Search for the biaxial strain in the (0001) plane that gives RhRu9 (P-6m2) the wanted density

Calculations with r2SCAN (VASP) were used to establish which biaxial strain in the (0001) plane brings the density of RhRu9 (P-6m2) to 12.48 g/cm³, with a tolerance of 0.04 g/cm³. At -2.4, -1.2, 0, +1.2 and +2.4 %, and at no other setting, runs could be performed.

The first run, at 0 %, gives 12.39 g/cm³.

It is known that stretching a crystal usually lowers its density. With the current value too low, -1.2 % is chosen next and yields 12.61 g/cm³.

No available setting meets the target. Between the neighbouring settings -1.2 % and 0 % the results bracket 12.48 g/cm³, but both lie outside the tolerance. Linear interpolation gives about -0.5 % for the target, and the closest result is that of 0 %, at 12.39 g/cm³.